Which of 11 films with (110) faces that contain platinum comes to a maximum atomic spin moment of 3.1 μB, within 0.1 μB? Calculations with PBEsol in SIESTA, made one candidate at a time, answer this. All structures had first been relaxed using PBE.

For each candidate, the density of states near the Fermi level was already available from earlier calculations. These values are as follows.

```
candidate,crystal structure,film,DOS within 0.2 eV of the Fermi level (states/eV per atom)
MnPtSb(110),half-Heusler,4.4 Å,0.718
MnGaFePt(110),F-43m,4.2 Å,1.330
Al2CoPtRu2(110),P4mm,8.2 Å,1.016
Ni3Pt2Si(110),–,"12 Å, Si at the surface",1.189
FeNi3Pt2(110),–,"12 Å, Fe at the surface",1.309
Fe3Pd2Pt(110),P4/mmm,5.8 Å,0.927
CoCuAuPt(110),Pmm2,4.4 Å,1.080
Co2PdPt(110),Pmmm,4.4 Å,1.384
NiPt(110),–,"12 Å, Pt at the surface",1.572
Ni3CuPt2(110),–,"12 Å, Cu at the surface",1.526
Fe2Co2NiPt(110),P4/mmm,4.1 Å,0.784
```

Among films with (110) faces that contain platinum, a higher density of states near the Fermi level has mostly gone with a smaller maximum atomic spin moment in earlier results. This guided the choice of candidates. I began with Co2PdPt(110), which gave 2.0 μB. This is too low, so I turned to a crystal with a lower density of states near the Fermi level: CoCuAuPt(110), whose density of states near the Fermi level is 1.080 states/eV per atom. It gave 2.0 μB. To bring the value up, I chose Fe2Co2NiPt(110), whose density of states near the Fermi level is lower at 0.784 states/eV per atom. Its result was 3.0 μB. That places the crystal within the tolerance, and the search among the candidates ended there.